**Working out the strain along [001] under uniaxial stress needed for a given uniaxial stress in Cd4SiSnO8 (I-4)**

We wanted to find the strain along [001] under uniaxial stress at which Cd4SiSnO8 (I-4) had a uniaxial stress of 0.34 GPa, give or take 0.07 GPa. For that we ran PBEsol in VASP. Only the settings -1.5, -0.75, +0.75 and +1.5 % are admissible for the calculations.

Our first try was at -0.75 %, which came out at -0.36 GPa.

At this point the value was too low. We knew that more stretching needs more tensile stress, so we moved to +0.75 %, which gave 0.35 GPa.

That was within the tolerance, so we stopped there.